The question here is at which biaxial strain in the (010) plane the density of Ga2O3 (C2/m) reaches 5.702 g/cm³, within 0.006 g/cm³, and we answer it with PBE calculations in VASP. What we have to work with is a fixed set of settings, namely -0.5, 0, +0.5 and +1 %.

Our opening run at 0 % yields 5.657 g/cm³.

What we have so far is too low. Physics helps here: stretching a crystal usually lowers its density. Following that, the next setting is -0.5 %, and it gives 5.698 g/cm³. So we have hit the target of 5.702 g/cm³ within the tolerance, and it took two runs in total.